One candidate at a time, calculations with TPSS in VASP determine the change in volume per atom until one of 16 point defects in crystals that contain titanium gives 3.725 % within 0.200 %.

The table below lists the distance to the site's neighbours for each candidate, taken from earlier calculations.

| candidate | crystal structure | defect | mean distance to neighbours (Å) |
|---|---|---|---|
| Ti4AlSi3 | I4/mmm | 25% Ta | 2.7582 |
| Ti4C3N | R-3m | Cl-doped, cell of 32 atoms | 2.3784 |
| HfTi4N5 | I4/m | 25% Zr | 2.2000 |
| TiMn2 | P6_3/mmc | 12.5% Cr | 2.3855 |
| TiB2 | P6/mmm | 12.5% Nb | 2.4028 |
| TiCoSb | half-Heusler | Te-doped, cell of 24 atoms | 2.5136 |
| SrTiO3 | cubic perovskite | Bi-doped, cell of 40 atoms | 2.7325 |
| Zr2TiPdSi4 | Pm | 25% Ge | 2.8411 |
| Ti4CN | I-4m2 | O-doped, cell of 30 atoms | 2.1052 |
| LuScTi2O7 | C2 | 25% V | 1.8265 |
| Ti2SiGe | Pmma | 25% Sb | 2.7372 |
| Ti6Al16Pt7 | Fm-3m | Sn-doped, cell of 29 atoms | 2.8734 |
| ThTiB4 | Cmmm | 12.5% C | 1.8410 |
| Hf2TiVO8 | Pm | In-doped, cell of 24 atoms | 2.1298 |
| Hf2Ti2CN | Pm | 12.5% V | 2.1052 |
| Hf7TiC4N4 | Pmm2 | Mo-doped, cell of 32 atoms | 2.2812 |

In earlier results for point defects in crystals that contain titanium, the change in volume per atom is mostly larger when the distance to the site's neighbours is larger. The candidates are chosen with this in mind. LuScTi2O7 with 25% V comes first and gives -0.678 %. The result falls short of the target. The search moves to a larger distance to the site's neighbours and takes Ti2SiGe with 25% Sb (2.7372 Å), which gives 3.744 %. This matches the target of 3.725 %, and the search ends after two runs.